At which biaxial strain in the (110) plane does the minimum direct gap of BeO (P4_2/mnm) reach 6.261 eV, within 0.040 eV? We answer this with PBEsol calculations in FLEUR MaX-R8.1. Before these calculations, the structures were relaxed with r2SCAN. We can only run the calculations at 0, +1.5, +3 and +4.5 %.

We start at 0 % and get 7.154 eV. The value from the first run, made at the extreme setting, is too high. With only one direction left, we take +1.5 % next. The result is 6.887 eV. Following a straight line through the two latest results, the target should lie near +5.0 %. The run at +4.5 %, the nearest setting, gives 6.273 eV. That is within the tolerance, and the search ends after three runs.